We search 13 bismuth-doped crystals for a change in volume per atom of 1.463 % within 0.200 %, running PBEsol in VASP 6.6.1 on one candidate after another.

Earlier calculations give the distance to the site's neighbours of each candidate, as listed below.

| candidate | crystal structure | defect | mean distance to neighbours (Å) |
|---|---|---|---|
| SrSc2O4 | Cmcm | Bi-doped, cell of 42 atoms | 2.33 |
| Pb3TeSe2 | P-3m1 | Bi-doped, −1.5% biaxial strain in the (0001) plane, cell of 24 atoms | 3.16 |
| Si2GeSnC2 | I-4m2 | Bi-doped, cell of 30 atoms | 2.28 |
| Te | P3_221 | Bi-doped, cell of 27 atoms | 3.02 |
| SnSeS | Imma | Bi-doped, cell of 24 atoms | 2.77 |
| Si5Ge6Sn | P3m1 | Bi-doped, cell of 48 atoms | 2.70 |
| HfC | P6_3mc | Bi-doped, cell of 32 atoms | 2.54 |
| Ge2SiN4 | P2_1/m | Bi-doped, cell of 28 atoms | 2.12 |
| CdPbTeS | R3m | Bi-doped, cell of 28 atoms | 3.01 |
| In2Si2O7 | C2/m | Bi-doped, cell of 33 atoms | 2.07 |
| Rh3Sn2S2 | R-3m | Bi-doped, cell of 28 atoms | 2.66 |
| Si3Ge3N8 | C2 | Bi-doped, cell of 28 atoms | 2.17 |
| Mn2CoNiSb2 | R3m | Bi-doped, cell of 24 atoms | 2.56 |

Among bismuth-doped crystals, those with a larger distance to the site's neighbours mostly have a smaller change in volume per atom, according to earlier results. We use this to choose the next candidate. The first candidate is Bi-doped Rh3Sn2S2, with a change in volume per atom of 2.026 %. Above target. Next comes Bi-doped Si5Ge6Sn, with a larger distance to the site's neighbours (2.70 Å), and the result is 2.007 %. That is too high, so the next candidate has a larger distance to the site's neighbours: Bi-doped SnSeS, at 2.77 Å. It gives 1.353 %. That value meets the target, which identifies this crystal and ends the search.